# Search over thickness of a film with (110) faces for a chosen band gap of TlBr (rock salt)

This section looks for the thickness of a film with (110) faces that gives TlBr (rock salt) a band gap of 3.391 eV, within 0.060 eV. All runs use PBEsol in GPAW 26.7.0. Calculations are available only at 4.6, 9.3, 13.9 and 18.6 Å.

At 13.9 Å, the first run gives 2.293 eV. This is below the target. A second point is needed to see the trend. At 18.6 Å the value is 2.105 eV. The value moved away from the target. So the search turns to 9.3 Å, on the other side. The value there is 2.634 eV. The last step went the right way but not far enough. The next run is at 4.6 Å, further on. It gives 3.367 eV. The result matches the target of 3.391 eV within the tolerance. No further run is needed.